Problem: for Si3Ge (P3m1), which biaxial strain in the (0001) plane brings the volume per atom to 20.42 Å³ within 0.05 Å³? Each trial is a Tersoff calculation in LAMMPS. Runs are possible only at -1.6, -0.8, 0, +0.8 and +1.6 %.

The first run, at +0.8 %, gives 20.89 Å³. Because stretching a crystal usually gives it more volume, a result that is too high calls for −0.8 % next. It gives 20.39 Å³. The result meets the target 20.42 Å³ within the tolerance, so no further run is needed.